The lattice parameter a of SrRuO3 (Cmcm) should come to 3.167 Å (tolerance 0.002 Å). The share of O replaced by N is varied, and each setting is calculated with PET-OMAD-S in UPET. Runs can be done only at 0, 5.56, 8.33 and 16.67 %.

First run at 5.56 %: 3.193 Å.

The value is above the target. To learn the direction, 16.67 % is tried next and gives 3.167 Å. Target reached, and the search ends after two runs.